Which of 16 crystals of space group I-4m2 has a maximum zone-centre phonon frequency without LO shift of 647.25 cm⁻¹, within 30.00 cm⁻¹? The maximum zone-centre phonon frequency without LO shift is calculated with MACE-MPA-0 in MACE 0.3.16, one candidate at a time. Known beforehand for all candidates is the mean atomic mass, given here:

\begin{tabular}{lr}
\hline
candidate & mean atomic mass (u) \\
\hline
GdYSi4 & 60 \\
HfCdAs2O8 & 47 \\
NbMnN & 54 \\
LuNbSi2O8 & 38 \\
In2CuBiSe2 & 110 \\
Al3Ga4As6P & 60 \\
LaFePtSn2 & 125 \\
TaSi2BiO8 & 48 \\
VRuN & 55 \\
YGeSbS4 & 59 \\
GaIn2Sb2P & 96 \\
InSnO4 & 50 \\
Ta2Mo2CN & 97 \\
MgScSe2I & 71 \\
NbSi2BiO8 & 41 \\
Cd5TeSe2S2 & 91 \\
\hline
\end{tabular}

For crystals of space group I-4m2, earlier results link a higher mean atomic mass to a lower maximum zone-centre phonon frequency without LO shift in most cases. Candidates are chosen with this in mind.

1. The search starts with In2CuBiSe2, which gives 180.63 cm⁻¹.
2. The result falls short of the target. Next comes MgScSe2I, whose mean atomic mass is lower at 71 u. Result: 276.68 cm⁻¹.
3. The value is too low. The candidate LuNbSi2O8 has a lower mean atomic mass, 38 u, and its result is 999.90 cm⁻¹.
4. Linear estimate from the last two results: a mean atomic mass of about 54 u. The closest remaining candidate is NbMnN, at 54 u. Result: 634.00 cm⁻¹.

The crystal meets the criterion, so no further candidate is needed. Total: four runs.